Calculations with PBE0 in VASP 6.6.1 are used to find, among 14 crystals that contain tin, one whose band gap is 1.14 eV within 0.20 eV. Candidates are taken one at a time. The structures used had previously been relaxed with PBE+D3(BJ).

Each candidate is listed below together with its mean atomic mass, which is already known.

\begin{tabular}{lr}
\hline
candidate & mean atomic mass (u) \\
\hline
HfSn3Se8 (P-3m1) & 97.20 \\
ZrSnSe3S (P3m1) & 79.82 \\
ZrSnSe4 (P3m1) & 87.64 \\
ZrSnS4 (P3m1) & 56.36 \\
TiSn2Se3S3 (P3m1) & 68.71 \\
SnF4 (P2/c) & 38.94 \\
HfSn3Te8 (P-3m1) & 129.62 \\
ZrSnCl8 (P2) & 49.35 \\
TiSnF8 (Cmmm) & 31.86 \\
PtSnS4 (P2/m) & 73.67 \\
SnS2 (CdI2 type) & 60.94 \\
SnCl4 (P2/c) & 52.10 \\
PtSnS4 (P-3m1) & 73.67 \\
SnF4 (I4/mmm) & 38.94 \\
\hline
\end{tabular}

For crystals that contain tin, previous results indicate that the mean atomic mass and the band gap tend to move in opposite directions, a higher mean atomic mass mostly accompanying a smaller band gap. The next candidate is chosen with this in mind. The search starts with PtSnS4 (P-3m1), which gives 1.96 eV. The result is above the target, which points to a crystal with a higher mean atomic mass. ZrSnSe3S, whose mean atomic mass is 79.82 u, gives 1.76 eV. On a straight line through the two latest results, the target corresponds to a mean atomic mass of about 98.88 u. Among the remaining candidates HfSn3Se8 is nearest, with 97.20 u. Its value is 1.27 eV. This crystal matches the target within the tolerance and is the one sought.